Which of these 12 crystals of space group I-42d has an elastic constant C11 of 305.13 GPa, within 10.00 GPa? I calculated the elastic constant C11 with PBEsol in VASP 6.6.1, one candidate at a time. From earlier calculations I have the mean nearest-neighbour distance for every candidate:

| candidate | mean nearest-neighbour distance (Å) |
|---|---|
| CaSiN2 | 1.9210 |
| Hg2TeS | 2.6281 |
| Zn2GeO4 | 1.8234 |
| Al2CO | 1.9281 |
| CdSnSb2 | 2.8055 |
| CuBTe2 | 2.3462 |
| Ga2BiP | 2.4627 |
| BeSnP2 | 2.2602 |
| CuBSe2 | 2.1513 |
| CO2 | 1.3956 |
| CuBS2 | 2.0143 |
| AgPN2 | 1.8223 |

For crystals of space group I-42d, earlier results point to a pattern: a larger mean nearest-neighbour distance usually comes with a lower elastic constant C11. That is what I went by here.

The search starts at Al2CO, whose elastic constant C11 is 197.35 GPa. To bring the value up I chose CO2, with a smaller mean nearest-neighbour distance (1.3956 Å). It gives 308.16 GPa. This crystal is the match, and the search is finished after two runs.